### Matching a required effective electron mass across crystals of space group P3m1

We sought to identify which of 14 crystals of space group P3m1 has an effective electron mass of 0.77 mₑ, to within 0.03 mₑ, by calculating the effective electron mass of one candidate at a time with r2SCAN+rVV10 in the unnamed plane-wave code.

For reference, the previously calculated minimum direct gap of each candidate is given in the table.

| candidate | minimum direct gap (eV) |
|---|---|
| GaIn3Se3S | 0.9 |
| Al2GaSbAs2 | 0.3 |
| Al2AsP | 2.6 |
| MgHfGe2O5 | 1.5 |
| Zr2SeS3 | 1.4 |
| YAlInN3 | 2.4 |
| MgZn2Sn3O6 | 1.1 |
| Pb3I5Br | 2.5 |
| AlInBN3 | 1.4 |
| Ga5InN6 | 1.2 |
| ScInCS | 1.3 |
| HgPbS2 | 1.1 |
| Si3SnO8 | 3.9 |
| GeBiSb3S7 | 0.6 |

In previous work on crystals of space group P3m1, crystals with a larger minimum direct gap were found for the most part to have a larger effective electron mass. This observation informed the order in which candidates were examined.

1. We began with YAlInN3, for which the effective electron mass was calculated to be 0.47 mₑ.
2. Since the value was too low, Si3SnO8 was calculated next, its minimum direct gap of 3.9 eV being larger. The result was 0.77 mₑ.

As the value lies within the tolerance, this is the crystal sought, found after two runs.